# BeTe (zinc blende): the biaxial strain in the plane normal to [111] required for a given energy above the undeformed crystal

The biaxial strain in the plane normal to [111] at which the energy above the undeformed crystal of BeTe (zinc blende) reaches 3.6 meV/atom, within 0.7 meV/atom, was determined by calculations with r2SCAN in the unnamed plane-wave code. The settings at which runs are possible are limited to -2.5, -2.08, -1.67, -1.25, -0.83 and -0.42 %.

A first run was made at -1.67 % and gave 5.9 meV/atom.

The run so far gave a value that is too high, and the energy rises as the crystal is deformed further. This points towards -1.25 %, which was run next and gave 3.3 meV/atom.

The target of 3.6 meV/atom is met within the tolerance, so no further runs were needed.